Finding the share of Ti replaced by Zr that gives TiSe2 (single layer) the wanted mean nearest-neighbour distance

The question addressed here is at which share of Ti replaced by Zr the mean nearest-neighbour distance of TiSe2 (single layer) reaches 2.58 Å, within 0.01 Å, and calculations with GPAW 26.7.0 at the PBEsol level are used to answer it. Calculations are available only at 0, 25, 50, 75 and 100 %, so the answer has to be drawn from these settings.

Starting at 75 %, one obtains 2.61 Å. The result exceeds the target, but one run alone does not reveal which way to move, so a further calculation at 25 % follows and gives 2.56 Å. A straight line through the last two runs reaches the target at about 45 %, and the nearest available setting, 50 %, gives 2.58 Å. This lies within the tolerance, and the search ended there.